The aim is to find the biaxial strain in its plane at which TiSnSe4 (single layer) has a mean nearest-neighbour distance of 2.6113 Å, to within 0.0010 Å. Each trial setting is calculated with PET-MAD-S 1.6 using UPET 0.3.1. Runs are available at -1.6, -0.8, 0, +0.8 and +1.6 % and at no other settings.

At 0 %, the starting point, the calculation yields 2.5982 Å. The value obtained so far is too low. Since stretching a crystal usually moves its atoms apart, the next run uses +1.6 %, which gives 2.6108 Å. This is within the tolerance, so the search is complete.